Which of 12 crystals that contain palladium has a maximum atomic spin moment of 3.6 μB, within 0.1 μB? The maximum atomic spin moment is calculated with PBE in VASP 6.6.1, one candidate at a time.

Below is the density of states near the Fermi level for each candidate, as found in earlier calculations.

```
candidate	structure	DOS within 0.2 eV of the Fermi level (states/eV per atom)
Fe3Pd	Cmmm	0.82
Ni3Pd	I4/mmm	1.69
Co3Ni2Pd5	P3m1	1.35
Ni4Pd	R-3m	1.69
FePd2	P-3m1	0.81
CoPd	C2/m	1.20
MnPd4	I4/mmm	1.16
NiPd	C2/m	1.55
Mn2PdRh	P4/mmm	0.55
Ni3Pd	P-6m2	2.13
Fe4Pd	R-3m	0.92
MnFePdPt	P4mm	1.13
```

Earlier results for crystals that contain palladium show that those with a higher density of states near the Fermi level mostly have a smaller maximum atomic spin moment. This guides the choice of candidate.

1. For Ni4Pd, the first candidate, the maximum atomic spin moment comes out as 0.7 μB.
2. That is too low, so the next candidate has a lower density of states near the Fermi level: Mn2PdRh, at 0.55 states/eV per atom. It gives 3.8 μB.
3. Since the value is too high, Fe3Pd is tried next for its higher density of states near the Fermi level of 0.82 states/eV per atom. It gives 2.8 μB.
4. Since the value is too low, FePd2 is tried next for its lower density of states near the Fermi level of 0.81 states/eV per atom. It gives 3.0 μB.

The search stops here. Judging by the results and the rule that guided the search, a crystal with 3.6 μB should have a density of states near the Fermi level from 0.55 states/eV per atom to 0.81 states/eV per atom. No candidate still untried has a density of states near the Fermi level in that window. The closest was Mn2PdRh, with 3.8 μB.